Which biaxial strain in the (100) plane gives Si5GeN8 (I-4) the band gap we want

The question here is at which biaxial strain in the (100) plane the band gap of Si5GeN8 (I-4) reaches 3.931 eV, within 0.010 eV. We answer it with r2SCAN calculations in VASP. Before these calculations, all structures were relaxed with PBE. The available settings are 0, +0.75, +1.5 and +2.25 %, and no others can be run.

We start at 0 % and get 4.092 eV.

The first run already used the setting at one end of the range, and the result came out too high. That leaves only the settings on one side, so the next run uses +0.75 %, which gives 4.024 eV.

The last two runs, joined by a straight line, point to about +1.78 %. So we take +1.5 %, the closest available setting, which gives 3.931 eV.

This is close enough to the target of 3.931 eV, which ends the search after three runs.